## Selecting from crystals that contain titanium by density

Among 9 crystals that contain titanium, which has a density of 5.78 g/cm³, within 0.20 g/cm³? To find out, we calculated the density of one candidate at a time with LDA in ABINIT 10.8.3. Before the search, the mean atomic mass of each candidate was already available. It is listed below.

```
candidate,mean atomic mass (u)
BaSrTi2O6 (P4/mmm),41.7
CaTiO3 (cubic perovskite),27.2
TiTaC2 (P4/mmm),63.2
TiSi2 (Cmcm),34.7
TiNbC2 (P4/mmm),41.2
HfTiC2 (P4/mmm),62.6
SrTi2PbO6 (Fm-3m),48.7
TiVC2 (P4/mmm),30.7
BaTi2PbO6 (P4mm),53.6
```

The choice is guided by earlier results for crystals that contain titanium: those with a higher mean atomic mass mostly also have a higher density. Starting with TiTaC2, we obtain a density of 10.26 g/cm³. This is too high, so the next candidate should have a lower mean atomic mass. We chose TiSi2, with a mean atomic mass of 34.7 u, which gives 4.24 g/cm³. A straight line through the last two results puts the target at a mean atomic mass of about 42.0 u. Of the candidates left, BaSrTi2O6 comes nearest (41.7 u), and it gives 5.85 g/cm³. This crystal satisfies the target of 5.78 g/cm³, which ends the search.